Among 14 crystals of space group Pm, the aim is to find one with a shear modulus of 16.4 GPa, within 2.0 GPa. The shear modulus is calculated with SevenNet-0 in SevenNet 0.13.0, one candidate at a time. For each candidate, earlier calculations provide the mean nearest-neighbour distance. They are summarised below.

| candidate | mean nearest-neighbour distance (Å) |
|---|---|
| Ge3Sn2Pb3 | 2.764 |
| ZrSi2GeO8 | 1.849 |
| HfTiSiGe | 2.577 |
| HfCo2PtSi4 | 2.378 |
| Ni3PtSiGe3 | 2.392 |
| NiPd2PtGe4 | 2.475 |
| Ni3RuSi4 | 2.336 |
| Mg4Te2SeS | 2.591 |
| ZrHfRe2Si2 | 2.585 |
| Ni4Pt4Si7Ge | 2.365 |
| BaCaLiMgZn2 | 3.018 |
| Zr4Pt3RuSi4 | 2.577 |
| HfCo2NiSi4 | 2.365 |
| TiTaNb2O8 | 1.993 |

For crystals of space group Pm, the shear modulus has mostly decreased as the mean nearest-neighbour distance increased in earlier results. The choice of the next candidate follows this pattern. The first candidate is ZrHfRe2Si2. Its shear modulus comes out as 51.4 GPa. This result is too high. A crystal with a larger mean nearest-neighbour distance is taken next. This is BaCaLiMgZn2, with a mean nearest-neighbour distance of 3.018 Å, and it gives 6.9 GPa. Since the result is too low, a candidate with a smaller mean nearest-neighbour distance is chosen. Ge3Sn2Pb3 has a mean nearest-neighbour distance of 2.764 Å and gives 7.7 GPa. The target lies above this value. The next crystal should have a smaller mean nearest-neighbour distance, and Mg4Te2SeS, at 2.591 Å, is chosen. Its result is 15.6 GPa. This is the crystal that was looked for. No further candidate needs to be examined.